Locating a target volume per atom for Li3Sb (Fm-3m) by varying the strain along [110] under uniaxial stress

At what strain along [110] under uniaxial stress does the volume per atom of Li3Sb (Fm-3m) come to 16.88 Å³, within a tolerance of 0.02 Å³? This is settled by calculations at the PBEsol level in Quantum ESPRESSO 7.5. Calculations are, however, available only at -1.6, -0.8, 0, +0.8 and +1.6 %, so the answer must be drawn from these settings alone.

Starting at 0 %, one obtains 17.06 Å³.

Because stretching a crystal usually gives it more volume, a value that is too high indicates which side of the range to explore. The next run, at −1.6 %, yields 16.89 Å³.

This agrees with the target of 16.88 Å³ to within the tolerance, and the search ends after two runs.